# Finding the pressure that gives ZrPbSeO2 (P4/mmm) a chosen mean nearest-neighbour distance

For ZrPbSeO2 (P4/mmm), we look for the pressure at which the mean nearest-neighbour distance equals 2.3488 Å within 0.0030 Å. Each run uses r2SCAN in the unnamed code. The setting must come from the list 0, 3, 6 and 12 GPa, as these are the only values at which a run is possible.

At 0 GPa, the starting point, the calculation yields 2.3840 Å. So far the value is too high. Given that pressure usually brings the atoms closer together, the search turns to 3 GPa, where the calculation yields 2.3645 Å. The last two runs, joined by a straight line, point to roughly 5.4 GPa. We choose 6 GPa, the nearest available setting, and find 2.3472 Å. With this value inside the tolerance, the search stops. It takes three runs in all.